The task was to set the share of Ni replaced by Cu so that Co3Ni5 (P2/m) had a formation energy of 0.064 eV/atom, within 0.003 eV/atom. Calculations with SevenNet-l3i5 in SevenNet answered it. Runs were possible only at 0, 20, 60, 80 and 100 %.

The first run was at 80 %. It gave 0.074 eV/atom. This was too high. With one run only, the direction was unknown. A run at 20 % gave 0.006 eV/atom. The runs at 20 % and 80 % bracketed the target. The next run was at 60 %, in between. It gave 0.058 eV/atom. No setting met the tolerance. The target of 0.064 eV/atom lay between the results of two neighbouring settings, 60 % and 80 %. Of the two, 60 % came closer, with 0.058 eV/atom. Joining the two results by a straight line gave about 68 % for the target.